This section determines the pressure that brings the volume per atom of Ta2HgMo (Heusler) to 16.2 Å³, to within 0.1 Å³, using LDA as implemented in the unnamed code. Calculations are available only at the settings 0, 4, 8 and 12 GPa.

The initial run is made at 8 GPa and gives 16.5 Å³.

At this stage the value was too high. It is known that pressure lowers the volume per atom. The search therefore turned to 12 GPa, and the result was 16.2 Å³. Since this value is within the tolerance of the target value, no further runs are needed.